The aim is to find the strain along [001] under uniaxial stress at which MnCu7Sb4 (Amm2) has a volume per atom of 16.885 Å³, within 0.007 Å³. Method: PBE in VASP. The search is limited to -2, -1, 0, +1 and +2 %, as runs at other settings are not possible.

At 0 % the result is 16.801 Å³. So far the result is too low. Because stretching a crystal usually gives it more volume, the search moves to +2 %, which gives 16.885 Å³. Close enough to the target. Search finished after two runs.